Lattice parameter a of InCuAg2Au (R3m) as a function of pressure

We search for the pressure that brings the lattice parameter a of InCuAg2Au (R3m) to 3.0077 Å within 0.0040 Å, using PET-MAD-S 1.6 in UPET. The available runs cover 0, 2, 4 and 6 GPa and no settings in between.

We start at 2 GPa and obtain 2.9814 Å. The current result is too low, and pressure usually shortens the lattice parameters. The search therefore tries 0 GPa next and obtains 3.0097 Å. That result meets the tolerance, and the search ends after two runs. An interpolation between runs puts the exact value of 3.0077 Å near 0.14 GPa.